Mean nearest-neighbour distance of CdZnS2 (R3m) as a function of biaxial strain in the (10-10) plane

The biaxial strain in the (10-10) plane at which CdZnS2 (R3m) has a mean nearest-neighbour distance of 2.3593 Å (tolerance 0.0007 Å) is determined from a series of PBEsol calculations with GPAW 26.7.0. Calculations are available only at -1.5, -1, -0.5 and 0 %.

Starting at 0 %, the value obtained is 2.3691 Å.

It is known that stretching a crystal usually moves its atoms apart. As the value so far is too high, the search continued with −1 %. The result was 2.3596 Å.

The deviation from the target 2.3593 Å is within the tolerance, so the search stops here.